A maximum zone-centre phonon frequency without LO shift to order: choosing from crystals that contain indium

I had 12 crystals that contain indium and wanted one with a maximum zone-centre phonon frequency without LO shift of 598.67 cm⁻¹, give or take 20.00 cm⁻¹. Using PET-OMAD-S in UPET, I calculated the maximum zone-centre phonon frequency without LO shift for one candidate after another. Here is the volume per atom of each candidate, as found in earlier calculations.

| candidate | volume per atom (Å³) |
|---|---|
| Al3InAs2N2 (P-4m2) | 16.5 |
| AlIn4SbAs6 (C222) | 28.1 |
| Ga2InSb2As (I-4m2) | 28.4 |
| In2BSb3 (I-4m2) | 28.2 |
| Y2AlIn3N6 (Cm) | 12.6 |
| YInN2 (P4/nmm) | 13.5 |
| InBPN (P3m1) | 13.7 |
| LiIn2CuS4 (I-4) | 21.5 |
| GaInAsN (R3m) | 18.7 |
| ScAl2InN4 (R-3m) | 10.1 |
| Ga3InO6 (R3) | 10.4 |
| In3SbP2 (P3m1) | 28.2 |

For crystals that contain indium, earlier results show a clear tendency: a larger volume per atom mostly comes with a lower maximum zone-centre phonon frequency without LO shift. I let this guide the choice. I began with Ga3InO6 and got 643.89 cm⁻¹. The value is too high, so the next candidate has a larger volume per atom: Y2AlIn3N6, at 12.6 Å³, giving 634.55 cm⁻¹. The linear estimate from the last two results is a volume per atom of about 21.1 Å³. LiIn2CuS4, with 21.5 Å³, is nearest among those left and gives 389.94 cm⁻¹. By a straight line through the last two points, the target should lie at a volume per atom near 13.9 Å³. I chose InBPN (13.7 Å³) and got 897.87 cm⁻¹. A straight line through the last two results puts the target at a volume per atom of about 18.3 Å³. Of the remaining candidates, GaInAsN comes nearest (18.7 Å³), and it gives 476.66 cm⁻¹. A linear estimate points to a volume per atom of roughly 17.3 Å³. Among the remaining crystals, Al3InAs2N2 is closest at 16.5 Å³, and its result is 593.90 cm⁻¹. This is the crystal I was looking for, and the search ends after six runs.